## Search of crystals of space group C222 that contain carbon for a specified value of formation energy

Calculations with PBE in VASP 6.6.1 are carried out on 10 crystals of space group C222 that contain carbon, one at a time, to find one with a formation energy of 0.2778 eV/atom, within 0.0600 eV/atom. For all candidates, the mean atomic mass is available in advance. The values are as follows.

\begin{tabular}{lr}
\hline
candidate & mean atomic mass (u) \\
\hline
GeC2O6 & 21.41 \\
Sn2CO6 & 38.38 \\
Ge2CO6 & 28.14 \\
TiC2O6 & 18.65 \\
Ge2Se6C & 70.12 \\
Hf8C5N & 107.28 \\
Si8GeSnC10 & 26.81 \\
Ti8SeC2S & 43.17 \\
TiTaSiC3 & 48.82 \\
Si2CO6 & 18.24 \\
\hline
\end{tabular}

For crystals of space group C222 that contain carbon, previous results indicate that the formation energy is mostly higher where the mean atomic mass is higher. The next candidate is chosen on this basis.

The first candidate is Ge2CO6, whose formation energy comes out as −1.2455 eV/atom.

Since the result falls short of the target, the next candidate should have a higher mean atomic mass. Ge2Se6C, at 70.12 u, is selected and yields 0.2888 eV/atom.

With this result the search is complete after two runs. The crystal matches 0.2778 eV/atom within the tolerance.